**Screening crystals of space group P3m1 for a target density of states near the Fermi level**

Which of 10 crystals of space group P3m1 has a density of states near the Fermi level of 0.524 states/eV per atom, within 0.010 states/eV per atom? We calculate the density of states near the Fermi level for one candidate at a time with LDA in SIESTA. Before these calculations, all structures had been relaxed with rVV10.

The table lists the mean atomic mass of each candidate. These values are already known.

| candidate | mean atomic mass (u) |
|---|---|
| Mg2FeBr5Cl | 59.9 |
| V3GeSnC3 | 47.5 |
| NbSnTe4 | 120.3 |
| Si3GeSnC3 | 39.0 |
| TiSi2SnC2 | 41.1 |
| Cd2FeBr5Cl | 79.5 |
| TiSnTe4 | 112.8 |
| Ti3GeSnC3 | 46.4 |
| WSnTe4 | 135.5 |
| Nb3GeSnC3 | 63.3 |

Among crystals of space group P3m1, a higher mean atomic mass mostly goes with a higher density of states near the Fermi level. Earlier results show this, and the search uses it. The first candidate is WSnTe4. Its density of states near the Fermi level comes out as 0.714 states/eV per atom. The result is above the target. Next is TiSnTe4, whose mean atomic mass is lower, at 112.8 u. It gives 0.615 states/eV per atom. This is too high. So a crystal with a lower mean atomic mass is next: Cd2FeBr5Cl, with 79.5 u. It gives 0.519 states/eV per atom. This crystal meets the target of 0.524 states/eV per atom. The search ends here.